# The search for a given density among crystals that contain zirconium

Calculations with PBEsol in ABINIT are used to find, among 11 crystals that contain zirconium, a crystal with a density of 7.31 g/cm³, within 0.10 g/cm³. The candidates are treated one at a time. The following table lists the known mean atomic mass of each candidate.

| candidate | mean atomic mass (u) |
|---|---|
| ZrTi2WC4 (R-3m) | 52 |
| ZrHf (WC type) | 135 |
| PbZrO3 (cubic perovskite) | 69 |
| Ba2ZrTiO6 (P4/mmm) | 51 |
| ZrSiO4 (P6_3mc) | 31 |
| ZrNbC2 (P4/mmm) | 52 |
| ZrSiO4 (P2_12_12) | 31 |
| ZrNi (Pnma) | 75 |
| Zr3Hf (Cu3Au type) | 113 |
| ZrC (zinc blende) | 52 |
| ZrSi3GeSnN8 (R3m) | 34 |

For crystals that contain zirconium, previous results suggest that the mean atomic mass and the density tend to rise together: those with a higher mean atomic mass mostly have a higher density. This serves as a guide in the present search. The calculation for Ba2ZrTiO6, taken first, gives 6.24 g/cm³. Since the result falls short of the target, the next candidate is chosen with a higher mean atomic mass. This is PbZrO3, with a mean atomic mass of 69 u, and its calculation yields 8.10 g/cm³. Since the result exceeds the target, the next candidate is chosen with a lower mean atomic mass. This is ZrNbC2, with a mean atomic mass of 52 u, and its calculation yields 7.32 g/cm³. This crystal is therefore the one that was sought, and the search ends after three runs.